How I found the share of Cd replaced by Al for a chosen maximum gap near the Fermi level in Zn2Cd4Te3Se3 (Cm)

To find the share of Cd replaced by Al that brings the maximum gap near the Fermi level of Zn2Cd4Te3Se3 (Cm) to 0.496 eV (within 0.006 eV), I ran a series of PBE calculations in GPAW 26.7.0. My runs are limited to 0, 8.33, 12.5 and 25 %, with nothing in between.

First I tried 8.33 %. That gives 0.478 eV. This is below the target, but one run isn't enough to know where to go, so the second run was at 0 %, giving 0.493 eV. That falls inside the tolerance, and the search took two runs in total.